**Identifying crystals that contain aluminium with a target elastic constant C11**

The aim is to identify, from 10 crystals that contain aluminium, a crystal whose elastic constant C11 equals 433 GPa with a tolerance of 7 GPa. Candidates are calculated one after another with PET-OMAD-S in UPET. The formation energy of each candidate, known from earlier calculations, is listed below.

```
candidate           formation energy (eV/atom)
YAl2In2N5 (I-4m2)                      -0.8010
Ti2Al5Mo (P4/mmm)                      -0.3095
Sc2AlGa2N5 (I-4m2)                     -1.1648
NaMg2AlTe4 (I-42m)                     -0.7058
Al5GaPN5 (P3m1)                        -1.1298
AlCuPt2 (P4/mmm)                       -0.7088
Al3Ga2BAs6 (P3m1)                      -0.2022
Al2GaAs3 (P3m1)                        -0.3893
TiAlN (I-4m2)                          -0.9278
Sc2AlN3 (I4/mmm)                       -1.7505
```

Earlier results for crystals that contain aluminium indicate that those with a higher formation energy mostly have a lower elastic constant C11, and this trend guides the choice of candidates.

The first candidate, Al3Ga2BAs6, gives an elastic constant C11 of 124 GPa.

As this falls short of the target, a crystal with a lower formation energy is chosen next: Sc2AlN3, with -1.7505 eV/atom, which gives 433 GPa.

Agreement with 433 GPa is achieved within the tolerance, identifying this crystal as the one sought.